## Locating the biaxial strain in the (001) plane at which NaInO (P4/mmm) attains a given density

Calculations with PBEsol in VASP 6.6.1 are used to locate the biaxial strain in the (001) plane at which the density of NaInO (P4/mmm) reaches 5.251 g/cm³ to within 0.020 g/cm³. Runs are limited to -2.4, -1.2, 0, +1.2 and +2.4 %, and no intermediate settings are available.

The initial calculation at 0 % yields 5.126 g/cm³. Physically, stretching a crystal usually lowers its density. As the value so far is too low, the next run was made with -1.2 %, which yields 5.241 g/cm³. The result is within the tolerance of the target value, so no further runs are needed.